This search determines the strain along [001] under uniaxial stress that brings the mean nearest-neighbour distance of NbH2 (fluorite) to 1.9807 Å (tolerance 0.0005 Å). Each run is a PET-OMat-S calculation in UPET. Runs are available only at -2.4, -1.2, 0, +1.2 and +2.4 %.

A first calculation at 0 % yields 1.9827 Å.

Because stretching a crystal usually moves its atoms apart, a value that is too high calls for a move toward -1.2 %. That run gives 1.9804 Å.

This meets the target of 1.9807 Å within the allowed deviation. No further runs are needed.